To find out which strain along [0001] under uniaxial stress brought the mean nearest-neighbour distance of LiBS2 (P3m1) to 1.9874 Å (within 0.0008 Å), I did a series of calculations in SevenNet 0.13.0 with SevenNet-l3i5. Only the settings -2, -1, 0, +1 and +2 % were available for runs, so I could not check anything in between.

The first run, at +2 %, gave 1.9993 Å. The result so far was too high, and stretching a crystal usually moves its atoms apart. That pointed to +1 % as the next setting, which gave 1.9954 Å.

From a linear estimate based on the last two runs, the target lay at about -1.1 %. I used -1 %, the nearest setting available, and got 1.9870 Å. That matched the target of 1.9874 Å within the tolerance, so I stopped.